## Which of the crystals of two elements has the density we need

To find which of 12 crystals of two elements has a density within 0.20 g/cm³ of 9.92 g/cm³, I calculated the candidates in turn with PBE, using VASP 6.6.1. For guidance I used the known mean atomic mass of each candidate, given in this table.

| candidate | structure | mean atomic mass (u) |
|---|---|---|
| SiF | P4mm | 23.5 |
| WSi5 | F-43m | 54.0 |
| Tl4Si | R-3m | 169.1 |
| TaP3 | P6_3/mcm | 68.5 |
| Li3Au5 | Im-3m | 125.7 |
| Al6W | Fm-3m | 49.4 |
| Si5As3 | Im-3m | 45.6 |
| Ti2Ta | Immm | 92.2 |
| AgSn2 | Cmmm | 115.1 |
| ZnBi3 | P6_3/mmc | 173.1 |
| CdI | wurtzite | 119.7 |
| LiSm | P2_1/m | 78.7 |

Among crystals of two elements, a higher mean atomic mass has mostly gone with a higher density in earlier results. I let that steer which candidate to try.

The first crystal I calculated was Ti2Ta, which gave 8.47 g/cm³.

That was too low. I tried CdI next, with a mean atomic mass of 119.7 u, which is higher, and found 4.58 g/cm³.

This didn't follow the rule: CdI took me further from the target. Evidently mean atomic mass doesn't decide everything, so I continued. As the last result was too low, the search moved to a higher mean atomic mass and took ZnBi3 (173.1 u), giving 10.02 g/cm³.

So this one fits, and I did not need to look further.